For Fe (bcc) I look for the thickness of a film with (001) faces at which the work function comes to 3.936 eV, within 0.002 eV, using PBE calculations in VASP. Before these calculations, the structures had been relaxed with another method, namely PBEsol. The runs I have available cover 4.3, 7.2, 10.1 and 12.9 Å and nothing in between.

I begin at 4.3 Å, which gives 3.833 eV. My first run used a setting at one end of the range, and the value came out too low. That leaves settings on one side only, so I try 10.1 Å next, which gives 3.931 eV. The last step went the right way but not far enough, so I go on to 12.9 Å. This gives 3.937 eV. This is near enough to 3.936 eV, and the search is finished.

The table below lists all the runs I have just described, in the order in which I made them.

| thickness (Å) | work function (eV) |
|---|---|
| 4.3 | 3.833 |
| 10.1 | 3.931 |
| 12.9 | 3.937 |